### Minimum direct gap of TiFe2Sn (Heusler) as a function of biaxial strain in the (001) plane

We search for the biaxial strain in the (001) plane that brings the minimum direct gap of TiFe2Sn (Heusler) to 0.39 eV within 0.01 eV, using r2SCAN in GPAW 26.7.0. Before these runs, PBEsol relaxes each crystal structure. We can run calculations only at -1.5, -1, -0.5 and 0 %.

Starting at 0 %, the result is 0.43 eV.

The search opens at the extreme end of the range, and the result there is too high. That leaves settings on one side only. We run -1 % next and obtain 0.37 eV.

A straight line through the last two runs reaches the target at about -0.67 %. The nearest available setting is -0.5 %, which gives 0.40 eV.

That meets the target of 0.39 eV within the tolerance, and the search stops.